### The biaxial strain in the (111) plane at which Mg3NF3 (Pm-3m) reaches a target minimum direct gap

We look for the biaxial strain in the (111) plane at which the minimum direct gap of Mg3NF3 (Pm-3m) reaches 3.46 eV within 0.02 eV, and answer this with LDA calculations in Quantum ESPRESSO 7.5. Calculations are possible at -1.2, 0, +1.2 and +2.4 % and at no intermediate or further settings.

Our first run uses 0 % and returns 3.85 eV. The value is too high. With only one run we cannot tell the direction, so we try +1.2 % as well and obtain 3.66 eV. A straight line through the last two runs reaches the target at about +2.5 %. The nearest available setting is +2.4 %, and it gives 3.47 eV. The value falls within the tolerance, and the search concludes here.